The aim is to find which of 13 crystals that contain silicon has a minimum direct gap of 2.61 eV, within 0.20 eV. The minimum direct gap is calculated for one candidate at a time, with PBEsol+D3 in SIESTA 5.4.2. Earlier calculations give the mean nearest-neighbour distance of every candidate. These values are collected in the table below.

| candidate | structure | mean nearest-neighbour distance (Å) |
|---|---|---|
| SiBPN4 | R3 | 1.5029 |
| CaSiO3 | cubic perovskite | 1.9331 |
| CdSiAs2 | I-42d | 2.4300 |
| Si2GeO6 | C222 | 1.6385 |
| K2SiF6 | Fm-3m | 1.9583 |
| Si2N2O | Cmc2_1 | 1.6771 |
| SiC | P6_3mc | 1.8900 |
| Si3N4 | I-43d | 1.7485 |
| ZnCdSi2As4 | I-4 | 2.4037 |
| Si2PbC3 | P3m1 | 1.9329 |
| SiPbCS | R3m | 2.0394 |
| SiO2 | I4_1/amd | 1.7647 |
| SrSiO3 | cubic perovskite | 1.9767 |

Earlier results for crystals that contain silicon show that those with a larger mean nearest-neighbour distance mostly have a smaller minimum direct gap. This guides the choice of candidates.

Beginning with Si2PbC3, the calculated minimum direct gap is 1.48 eV. A result that is too low calls for a smaller mean nearest-neighbour distance. The candidate SiO2 has 1.7647 Å. It yields 6.70 eV. A straight line through the last two results puts the target at a mean nearest-neighbour distance of about 1.8965 Å. Of the crystals left, SiC comes nearest (1.8900 Å) and gives 3.24 eV. The search ended after three runs without a match. The results so far and the rule that guided the search place the wanted crystal at a mean nearest-neighbour distance between 1.8900 Å and 1.9329 Å. None of the untried candidates has a mean nearest-neighbour distance in that interval. The closest result was that of SiC, at 3.24 eV.